We look for the biaxial strain in its plane at which Pt3Te2Se2S2 (single layer) has a film height of 3.25 Å, within 0.01 Å. All runs use r2SCAN in VASP. At present, runs can be done only at -1, 0, +1 and +2 %.

We start at -1 % and obtain 3.35 Å. Since the first run, at an extreme setting, came out too high, settings on only one side are left. Next: 0 %, giving 3.30 Å.

A straight line through the last two results meets the target at about +1.0 %, so we run at the nearest available setting, +1 %, and get 3.25 Å. This is within tolerance of the target, so the search ends.